Thickness of a film with (001) faces and the net spin moment per atom of Co (fcc)

This section determines the thickness of a film with (001) faces at which the net spin moment per atom of Co (fcc) reaches 1.678 μB, within 0.002 μB. The question is answered by calculations with PBEsol in Quantum ESPRESSO 7.5. The set of permitted settings comprises 5.2, 10.4, 15.6 and 20.8 Å and nothing beyond these.

The first run, at 5.2 Å, gives 1.781 μB. The search began at the edge of the range of settings, where the computed value proved too high. All remaining candidates lie on a single side, and among them 10.4 Å is examined next, with a result of 1.691 μB. The last step went in the right direction but not far enough. The next run is therefore made at 15.6 Å, further along, and gives 1.678 μB. The target is thereby reached within the tolerance, and the search closes after three runs.